This memo tracks a search: for Mg3Br4F2 (I4/mmm), what biaxial strain in the (001) plane brings the minimum direct gap to 4.48 eV within 0.01 eV? Each run uses HSE06@PBE in GPAW. We did not relax the structures in this step. That had already been done with PBEsol. The settings available for runs are -1.2, 0, +1.2 and +2.4 %, and only those.

At −1.2 %, the first result is 4.58 eV. Too high at the very first setting, which was already at the edge of the range. So the search can only continue on one side, and +1.2 % is the next stop. It returns 4.47 eV. Close enough to the target of 4.48 eV, so we are done after two runs. For the record, an interpolation between runs puts exactly 4.48 eV at about +0.98 %.